Here is how I searched the 15 crystals that contain yttrium for one with a shear modulus of 136.61 GPa, to within 5.00 GPa. Each shear modulus was calculated separately with PET-OMat-S in UPET 0.3.1. The table below lists the formation energy of each candidate, taken from earlier calculations.

```
candidate     structure  formation energy (eV/atom)
LuYCo4            F-43m                     −0.2386
YSc2GaN4             P1                     −1.3658
YNbC2              R-3m                     −0.4642
Y2AgAuSb4         P-4m2                     −0.6445
Y4MnFe3Si4        P-4m2                     −0.6280
YVAl6              I4mm                     −0.2618
BaYSiH            P-6m2                     −0.4544
Y2Zn4CoPb4         Pmm2                     −0.1517
LuYZn17             R3m                     −0.2249
GdYN2             P-6m2                     −1.6212
YInN2              Cmmm                     −0.7648
TbYZr2Cu4Ru4       P3m1                     −0.2481
YSc2N3             Immm                     −1.8568
YSn2Pb           P4/mmm                     −0.3888
ErYInCd           F-43m                     −0.4308
```

Among crystals that contain yttrium, a higher formation energy has mostly gone with a lower shear modulus in earlier results, which helped decide which candidate to try.

1. To begin with I took YSn2Pb, which gave 16.62 GPa.
2. That is too low, so next I took a crystal with a lower formation energy: YSc2N3, whose formation energy is −1.8568 eV/atom. It gave 133.82 GPa.

That matches 136.61 GPa, so this crystal is the one the search was after.